Target: a film height of 3.620 Å for MoSe2 (single layer), give or take 0.005 Å. The setting to find is the biaxial strain in its plane. Calculations are done with PET-MAD-S 1.6 in UPET. The available settings are -1.5, 0, +1.5 and +3 %. There are no runs at any other setting.

At 0 %, the result is 3.694 Å.

Too high, and one run alone gives no direction. At +3 % the result is 3.622 Å. This lies within the tolerance of the target, and the search is done.